This search looks for the pressure that brings the lattice parameter a of Pd (fcc) to 3.862 Å (tolerance 0.002 Å). Calculations use PBEsol in the unnamed code. The available settings are limited to 0, 2, 4, 6 and 8 GPa, and the answer must be sought among these.

At 0 GPa the first run comes out at 3.875 Å. 4 GPa is the next setting to try, since the current value is too high and pressure usually shortens the lattice parameters. It comes out at 3.851 Å. Drawing a straight line through the last two points puts the target near 2.2 GPa. So next is 2 GPa: 3.863 Å. That matches 3.862 Å within the tolerance. Search finished.